To find a formation energy of −2.453 eV/atom, within 0.100 eV/atom, among 10 crystals of space group R3, we evaluate the candidates one at a time with PBE in CP2K 2026.2. Earlier calculations supply the volume per atom for all candidates, and the table below lists them.

| candidate | volume per atom (Å³) |
|---|---|
| AlGa2InSe6 | 23.247 |
| NaTi2BiO6 | 12.209 |
| Mg2HfGeO6 | 11.030 |
| K6TaNbSe8 | 34.009 |
| Na5Li3HfO6 | 12.190 |
| Mg2ZrSiO6 | 10.353 |
| Os4GeSn3 | 17.486 |
| NbAg2BiO6 | 14.434 |
| ScAl2GaO6 | 9.880 |
| AlGa7Sb2As6 | 23.468 |

For crystals of space group R3, earlier results link a larger volume per atom to a higher formation energy in most cases, and the search relies on this link.

1. First in line is ScAl2GaO6, with a calculated formation energy of −2.769 eV/atom.
2. To raise the result, the next candidate is NaTi2BiO6, whose volume per atom of 12.209 Å³ is larger. It gives −2.411 eV/atom.

The search therefore ends with this crystal, after two runs.